Question: at which pressure does the mean nearest-neighbour distance of HfCo2Si2 (I4/mmm) reach 2.35 Å, within 0.01 Å? Calculations with PET-MAD-S 1.6 in UPET answer it. Calculations can be done at 0, 4, 8, 12 and 16 GPa and at no other settings.

The first run, at 4 GPa, gives 2.33 Å.

Because pressure usually brings the atoms closer together, a value that is too low points to 0 GPa as the next setting. It gives 2.35 Å. This is within tolerance of the target, so the search ends.